## Which strain along [1-100] under uniaxial stress gives Li2HCl (R-3m) the wanted band gap

Question: at which strain along [1-100] under uniaxial stress does the band gap of Li2HCl (R-3m) reach 3.626 eV, within 0.020 eV? Answered by calculations with PBEsol in the unnamed code. The calculations can be done at 0, +1, +2 and +3 % and at no other settings.

Initial setting 0 %. Result: 3.889 eV. The starting setting was the end of the available range, and its value was too high. The search can move in one direction only. Next: +1 %, giving 3.777 eV.

A linear estimate gives about +2.3 %. Run at +2 %, nearest possible: 3.670 eV. Same direction, further: run at +3 %, giving 3.572 eV. Search ended without a match. The results for +2 % and +3 %, which are neighbouring settings, lie on either side of 3.626 eV, both outside tolerance. +2 % is closest at 3.670 eV. Interpolated setting for the target: about +2.4 %.